Which of 9 crystals that contain arsenic has a band gap of 1.931 eV, within 0.040 eV? We calculated the band gap with PBE0 in the unnamed plane-wave code, one candidate at a time. All structures used here were relaxed beforehand with PBE. The candidates and their previously known mean atomic mass are as follows.

```
candidate  structure  mean atomic mass (u)
Ga2InAs2P       P3m1                  72.5
Ga4As3P          R3m                  66.8
In3As2P         P3m1                  87.5
Ga5As2P3         R3m                  59.1
RbZn4As3      P4/mmm                  71.5
Ga3As2P        I-4m2                  65.0
In2SbAs        P-4m2                 106.6
AlInAs2          R3m                  72.9
In5AsP4         Imm2                  77.3
```

Earlier results for crystals that contain arsenic show that those with a higher mean atomic mass mostly have a smaller band gap. This trend was used to guide the choice among the candidates.

The first candidate, AlInAs2, gives a band gap of 1.705 eV. With the value below the target, the search moved to Ga4As3P, a crystal with a lower mean atomic mass (66.8 u), which gives 1.907 eV. The result lies within the tolerance, and this crystal is therefore the one sought.